# Pressure required for a given shortest interatomic distance of BiVO4 (I4_1/a)

The pressure is sought at which BiVO4 (I4_1/a) has a shortest interatomic distance of 1.701 Å, with a tolerance of 0.002 Å. Calculations with r2SCAN in the unnamed code decide the question. The set of permitted settings is restricted to -2, -1, 0, 0.9, 2.1, 22.5 and 30 GPa.

Run 1: at 2.1 GPa, result 1.721 Å. The current result is too high, and pressure usually brings the atoms closer together. The search therefore moves to 22.5 GPa. Result: 1.700 Å. With this result the target of 1.701 Å is reached within the tolerance, and the search stops.